Task: find the pressure at which the volume per atom of CaHfO3 (cubic perovskite) reaches 13.22 Å³, within 0.03 Å³. Each run calculates the volume per atom with PBE in VASP. Calculations can be run at 0, 2, 4, 6 and 8 GPa and at no other settings.

Starting at 6 GPa, the result is 13.34 Å³. It is known that pressure lowers the volume per atom. As the value so far is too high, 8 GPa is chosen next and yields 13.21 Å³. That is close enough to 13.22 Å³, and no further runs are made.